## Finding the biaxial strain in the (001) plane at which Ge2Sn2Te2SeS (Pm) reaches a target in-plane stress

We look for the biaxial strain in the (001) plane at which Ge2Sn2Te2SeS (Pm) has an in-plane stress of 1.20 GPa. A difference of 0.20 GPa is allowed. The runs use r2SCAN+rVV10 in VASP. We can only run the calculation at -3, -1.5, +1.5 and +3 %. No other settings are available.

We start at -1.5 %. The result is -1.22 GPa. With the value too low, and knowing that more stretching needs more tensile stress, we choose +3 %. This run gives 1.30 GPa. It is within the tolerance. So two runs were enough to reach the target. If we interpolate between the runs, we get 1.20 GPa exactly at about +2.82 %.